The aim is to find the share of Te replaced by Se at which CdTe (wurtzite) has a lattice parameter a of 4.4500 Å, within 0.0100 Å. The lattice parameter a is calculated with PBEsol in Quantum ESPRESSO. For this search, runs are limited to 0, 25, 50, 75 and 100 %.

Starting point: 75 %, with a result of 4.3788 Å.

Below target. To find the direction, the next run is made at 25 %, which gives 4.5212 Å.

By a linear estimate through the last two points, the target lies at about 50 %. The next run uses 50 % and yields 4.4472 Å.

With this result inside the tolerance of the target, the search is complete.